### Mg5ZnO6 (Cmmm): finding the pressure that gives the wanted minimum direct gap

We look for the pressure at which the minimum direct gap of Mg5ZnO6 (Cmmm) reaches 5.748 eV, within 0.020 eV, and answer this with HSE06@PBE calculations in GPAW. These calculations start from structures that we relax beforehand with PBEsol. At present the workflow accepts just the settings 0, 2.5, 5 and 7.5 GPa.

Our first run uses 0 GPa and returns 5.610 eV.

At the outermost setting the first run gives a value that is too low. The remaining candidates all lie on one side, and the next run, with 2.5 GPa, gives 5.756 eV.

The result matches 5.748 eV within the tolerance, and the search stops after two runs.